Calculations with r2SCAN in the unnamed plane-wave code were used to find the strain along [001] under uniaxial stress at which the mean nearest-neighbour distance of LaYAl2O6 (I-42m) came to 1.9898 Å, to within 0.0020 Å. Runs were available for -4.5, -3, -1.5 and 0 %, and only for these.

The run at 0 % came first and yielded 1.9994 Å. The result up to this point was too high, and stretching a crystal usually moves its atoms apart. The search accordingly moved to -3 %, where the value was 1.9782 Å. A straight line through the last two runs reached the target at about -1.4 %. The nearest available setting was -1.5 %, which gave 1.9886 Å. Since this met the target within the tolerance, the search was complete after three runs.

All runs are collected in the table below, in the sequence in which they were performed.

| strain (%) | mean nearest-neighbour distance (Å) |
|---|---|
| 0 | 1.9994 |
| -3 | 1.9782 |
| -1.5 | 1.9886 |